At what biaxial strain in the (0001) plane does Ga2TeSe (P-6m2) reach a volume per atom of 28.0 Å³, within 0.1 Å³? I worked it out with PBE+D3(BJ) calculations in GPAW 26.7.0. For this I'm restricted to runs at -2.4, -1.2, 0, +1.2 and +2.4 %.

My first run was at 0 %, which gives 27.2 Å³. At this point the value is too low. Since stretching a crystal usually gives it more volume, I moved to +1.2 %, which gave 27.6 Å³. From a linear estimate on the last two runs, the target should be at about +2.4 %. I went with +2.4 %, the nearest option, and it gives 28.0 Å³. This one is on target: +2.4 % gives 28.0 Å³. In total I needed three runs.